Among 11 crystals that contain iron, we look for one with a density of states near the Fermi level of 0.619 states/eV per atom within 0.020 states/eV per atom, calculating candidates one at a time with vdW-DF-C09 in SIESTA 5.4.2. All crystal structures were relaxed beforehand with PBEsol. Known values of mean atomic mass for the candidates are given below.

```
candidate     structure  mean atomic mass (u)
La2ScFeO6        P4/mmm                  47.5
Fe4Ni3Pt           C2/m                  74.3
MnFe2Ni5           Cmmm                  57.5
FeRuAs2O6           R3m                  40.3
ScFe2       cubic Laves                  52.2
FeCo3Ni3Pt        P-4m2                  75.5
BiFeO3              R3m                  62.6
Fe6NiAg           P-6m2                  62.7
In2Fe3             R-3m                  79.4
FePt3        Cu3Au type                 160.3
Fe4CoNi              Pm                  56.8
```

Among crystals that contain iron, a higher mean atomic mass has mostly gone with a higher density of states near the Fermi level in earlier results. The choice is guided by this. MnFe2Ni5 comes first and gives 0.943 states/eV per atom. A lower mean atomic mass should lower the result, so FeRuAs2O6 (40.3 u) is calculated next, giving 0.634 states/eV per atom. This is the crystal sought, and the search ends.